# Volume per atom of GaInSb2 (C222) as a function of share of Ga replaced by Al

This section determines the share of Ga replaced by Al at which the volume per atom of GaInSb2 (C222) reaches 32.550 Å³, within 0.010 Å³, using PBEsol calculations in CP2K. Runs can be carried out at 0, 33.3, 66.7 and 100 %, and at no other setting.

The search begins at 0 %, where the result is 32.377 Å³. The value from the first run, made at the end of the available range, is too low. The search accordingly moves to the settings that remain on one side, beginning with 66.7 %, which gives 32.544 Å³. The target of 32.550 Å³ is thereby met within the tolerance, and the search ends after two runs.